### Tuning the volume per atom of MoSnS4 (P-6m2) by biaxial strain in the (0001) plane

For MoSnS4 (P-6m2) I look for the biaxial strain in the (0001) plane that brings the volume per atom to 20.352 Å³ within 0.040 Å³. The runs are PET-MAD-S 1.6+D3(BJ) calculations done in UPET. Only the settings -0.75, 0, +0.75 and +1.5 % are open to calculation.

The first run, at 0 %, gives 20.090 Å³. With the value too low at this point, I use the fact that stretching a crystal usually gives it more volume. Accordingly I run +0.75 % next, which gives 20.347 Å³. The result falls inside the tolerance, and I stop the search at this point.